At what strain along [001] under uniaxial stress does the volume per atom of TaNbN2 (Imm2) come to 11.09 Å³ within 0.01 Å³? I determined this with PBE calculations in CP2K. The available runs cover 0, +1, +2 and +3 % and nothing in between.

The first run, at 0 %, gives 10.93 Å³. At this point the value was too low, and it is known that stretching a crystal usually gives it more volume. Following that, I tried +1 %, which gave 11.00 Å³. By a linear estimate from the last two runs, the target lies near +2.3 %. I run the closest available setting, +2 %, and get 11.06 Å³. Right direction, but not far enough. At +3 % the result is 11.13 Å³. The search ends without a match. The target, 11.09 Å³, falls between the results for the neighbouring settings +2 % and +3 %, and neither of them is close enough. I list +2 % as the nearest, with 11.06 Å³. Interpolating linearly between the two, I would expect the target at about +2.4 %.